At which biaxial strain in the (001) plane does the band gap of Li2TaNbO6 (C2) equal 3.627 eV, within 0.020 eV? The question is answered by PBE calculations in VASP 6.6.1. Results may be obtained at -4.5, -3, -1.5 and 0 %, but not at intermediate or other settings.

The first run, at 0 %, gives 3.813 eV. At the limit of the range the value obtained was higher than required. The search therefore moves inward to −3 %, for which the calculation gives 3.631 eV. This satisfies the tolerance. In total the search comprised two runs.